For HoGa3Cd2Co (P-4m2), we search for the biaxial strain in the (001) plane that brings the mean nearest-neighbour distance to 2.75 Å, within 0.01 Å. Each run uses MACE-MPA-0 in MACE. The available runs use -3, -1.5, 0, +1.5 and +3 %, and nothing lies in between.

A first run at 0 % returns 2.71 Å. So far the value is too low. We know that stretching a crystal usually moves its atoms apart. This points to +3 % as the next setting, and it yields 2.75 Å. The result falls within the tolerance, which completes the search.